The question here is which of 13 films that contain sulfur has an electron affinity of 3.937 eV, within 0.100 eV. The electron affinity is calculated for one candidate at a time with HSE06@PBE in GPAW 26.7.0. These calculations start from structures relaxed in a preceding step with PBEsol. Earlier calculations already provide the band gap for every candidate, and these values are collected in the following table.

| candidate | crystal structure | film | band gap (eV) |
|---|---|---|---|
| GaAgSeS(010) | Cc | 12.3 Å | 2.3 |
| KCSN(010) | Pbcm | 13.1 Å | 5.3 |
| Hg5Se2S3(110) | – | 10 Å, Se at the surface | 1.2 |
| Hg5Te2S3(110) | – | 10 Å, Te at the surface | 0.9 |
| PtS(101) | – | 9 Å, S at the surface | 1.2 |
| SnS(110) | Pnma | 5.6 Å | 1.3 |
| Pb2TeS(010) | C2/m | 4.4 Å | 2.1 |
| GaInS3(11-20) | R3c | 9.5 Å | 1.9 |
| Al5InSeC3S2(10-10) | – | 10 Å, In at the surface | 1.7 |
| Bi2Sb2Te3S3(010) | Cm | 4.1 Å | 2.1 |
| Y2SO2(11-20) | P-3m1 | 7.5 Å | 3.8 |
| ZnCd2SeS2(100) | Imm2 | 8.1 Å | 2.7 |
| Zn2Cd2Te3S(11-20) | – | 9 Å, S at the surface | 2.2 |

Earlier results for films that contain sulfur indicate that a larger band gap mostly goes with a smaller electron affinity, and the workflow uses this to choose among the candidates.

Beginning with KCSN(010), the workflow obtains an electron affinity of 1.348 eV.

This is too low, so the next candidate should have a smaller band gap. The choice is ZnCd2SeS2(100), whose band gap is 2.7 eV, and it gives 3.870 eV.

This crystal is therefore the one the search was looking for, and the search ends after two runs.